Question: which of 9 point defects in crystals that contain hafnium has a change in volume per atom of -2.3 %, within 0.2 %? The change in volume per atom is calculated one candidate at a time with PBE+D3(BJ) in GPAW 26.7.0.

From earlier calculations, the distance to the site's neighbours of each candidate is known:

```
candidate,crystal structure,defect,mean distance to neighbours (Å)
HfTiSe3S,P3m1,"Sb-doped, cell of 24 atoms",2.8078
HfSnS4,P2/m,"Sc-doped, +1.5% biaxial strain in the (100) plane, cell of 24 atoms",2.5862
ZrHf3Se4S4,P3m1,"Cl-doped, cell of 36 atoms",2.6870
ZrHfSnSe6,P3m1,"Bi-doped, cell of 36 atoms",3.0347
ZrHf2S6,P-3m1,"Cl-doped, cell of 36 atoms",2.6602
HfW3S8,P-6m2,"Sb-doped, cell of 36 atoms",2.6211
HfNbS4,P-3m1,25% Bi,3.0289
HfSeS,P2/m,"P-doped, cell of 24 atoms",2.5384
ZrHfSe2S2,P3m1,"Cl-doped, cell of 24 atoms",2.6685
```

Earlier results for point defects in crystals that contain hafnium show that those with a larger distance to the site's neighbours mostly have a larger change in volume per atom. This guides the choice of the next candidate.

Cl-doped ZrHf3Se4S4 is calculated first and gives -0.1 %.

Above target. Next is Sc-doped HfSnS4, with a smaller distance to the site's neighbours of 2.5862 Å: -2.3 %.

This crystal is the one that was looked for, and the search ends.